For W3MoSe8 (Imm2), the biaxial strain in the (001) plane that gives a minimum direct gap of 1.43 eV, within 0.01 eV, is sought with GFN1-xTB calculations in tblite. Runs can be made at -1, -0.5, 0, +0.5 and +1 % and at no other settings.

Run one: 0 %, with 1.48 eV. One run cannot tell which way lowers the value. A run at -1 % gives 1.43 eV. That is close enough to 1.43 eV, within tolerance, so no further run is made.